ZnAl2GeO6 (P-6m2): finding the pressure that gives the wanted lattice parameter a

Question: at which pressure does the lattice parameter a of ZnAl2GeO6 (P-6m2) reach 3.1416 Å, within 0.0010 Å? Calculations with rev-vdW-DF2 in VASP are used to find out. Calculations are limited to 0, 1.5, 3 and 4.5 GPa.

First run at 0 GPa: 3.1489 Å. So far the value is too high. Known from physics: pressure usually shortens the lattice parameters. Next run uses 3 GPa and gives 3.1392 Å. The runs at 0 GPa and 3 GPa bracket the target. A run at 1.5 GPa in between gives 3.1441 Å. Search ends without a match. 1.5 GPa and 3 GPa are adjacent settings, and 3.1416 Å falls between their results. Neither is within the tolerance. The nearer one is 3 GPa, with 3.1392 Å. Linear interpolation puts the target at about 2.3 GPa.